**Screening of crystals of three elements with respect to formation energy**

The aim was to find which of 10 crystals of three elements has a formation energy of -0.5520 eV/atom to within 0.1000 eV/atom. Candidates were calculated one after another with Quantum ESPRESSO 7.5 at the PBEsol level.

For each candidate, the mean nearest-neighbour distance obtained in earlier calculations is summarized in the table below.

```
candidate	structure	mean nearest-neighbour distance (Å)
NaIO4	I4_1/a	1.9179
TaPdGe	P4/nmm	2.5923
BaHf3O6	R32	2.0960
Zr3TiO8	Amm2	2.0044
B4PN3	P3m1	1.6072
CoNi6Pt	R-3m	2.3735
MgCdTe2	P-4m2	2.7935
ZnGa2Se4	Ama2	2.4049
CaCuH3	cubic perovskite	1.9281
V2WMo	Heusler	2.6334
```

Among crystals of three elements, a larger mean nearest-neighbour distance has been found in earlier results to go mostly with a higher formation energy, and the selection was guided accordingly.

Initially, Zr3TiO8 was calculated, and its formation energy was found to be -3.3724 eV/atom. Since the value fell short of the target, MgCdTe2, with a larger mean nearest-neighbour distance of 2.7935 Å, was calculated next, yielding -0.5918 eV/atom. This crystal matches the target of -0.5520 eV/atom within the tolerance and was accordingly taken as the result of the search.